I searched for the share of Sr replaced by Ba at which the mean nearest-neighbour distance of SrHg (CsCl type) is 3.4362 Å, give or take 0.0100 Å, using PBEsol in ABINIT. Only 0, 33.3, 66.7 and 100 % are available as settings for these runs.

The run at 100 % came first, with 3.5521 Å. After the first result came back too high at an end of the range, the search could only go one way. 66.7 % was next in line and returned 3.4637 Å. Since the last step moved toward the target without reaching it, I continued to 33.3 % and got 3.3966 Å. Neither of the adjacent settings 33.3 % and 66.7 % gets within the tolerance, although 3.4362 Å lies between what they give. The best of them is 66.7 %, with 3.4637 Å. By linear interpolation the target would be reached at about 53 %, which is not one of the available settings.